We look for the biaxial strain in the (001) plane that brings the mean nearest-neighbour distance of Zr2HfTiO8 (P-1) to 2.0347 Å, allowing a deviation of 0.0020 Å. Each run uses r2SCAN in VASP. Runs are possible at -3, -1.5, 0, +1.5 and +3 % and at no other setting.

We start at -3 %. The result is 1.9961 Å. It is known that stretching a crystal usually moves its atoms apart. Since the value so far is too low, this points the search toward -1.5 %, and that setting gives 2.0076 Å.

From a straight line through the two latest points, the target should be near +2.0 %. At +1.5 %, the nearest possible setting, we get 2.0253 Å. A straight line through the last two runs reaches the target at about +3.1 %. The nearest available setting is +3 %, which gives 2.0343 Å. That result is close enough to 2.0347 Å, and the search stops after four runs.